The maximum gap near the Fermi level of 8 point defects in crystals that contain zinc is calculated one candidate at a time, with r2SCAN in the unnamed plane-wave code, until one reaches 0.61 eV within 0.05 eV. The distance to the site's neighbours of each candidate, known from earlier calculations, is listed below.

| candidate | crystal structure | defect | mean distance to neighbours (Å) |
|---|---|---|---|
| Zn3Be2Te3Se2 | R3m | P-doped, cell of 30 atoms | 2.28 |
| ZnTe | zinc blende | Re-doped, cell of 32 atoms | 2.60 |
| ZnAlInSe4 | I-4 | As-doped, cell of 35 atoms | 2.49 |
| ZnCdSi2P4 | I-4 | Ga-doped, cell of 40 atoms | 2.40 |
| ZnS | P6_3mc | Hg-doped, cell of 32 atoms | 2.51 |
| Sr2ZnMoO6 | I4/m | W-doped, cell of 40 atoms | 1.92 |
| ZnAlGaSe4 | I-4 | Ge-doped, cell of 35 atoms | 2.54 |
| ZnGeO3 | R3c | Si-doped, cell of 40 atoms | 1.83 |

The choice is guided by earlier results for point defects in crystals that contain zinc: a larger distance to the site's neighbours usually comes with a smaller maximum gap near the Fermi level.

First candidate: Ga-doped ZnCdSi2P4. Its maximum gap near the Fermi level comes out as 1.68 eV. The value lies above the target, so Re-doped ZnTe is chosen for its larger distance to the site's neighbours, 2.60 Å. It yields 0.64 eV. This meets the target within the tolerance, so the search ends here with this crystal.